We want to find the biaxial strain in the (010) plane at which CuAu2Sn3 (Cm) has a mean nearest-neighbour distance of 2.649 Å, within 0.002 Å. The runs are done with PBEsol, using VASP. The calculations are limited to a fixed set of settings, namely -3, -2, -1 and 0 %, and no values in between are available.

The first calculation is done at 0 %. It gives 2.680 Å.

The value so far is too high. Since stretching a crystal usually moves its atoms apart, the next setting should lie on the side this indicates, and so we take −2 %, which gives 2.649 Å.

This is within the tolerance, and the search is complete after two runs.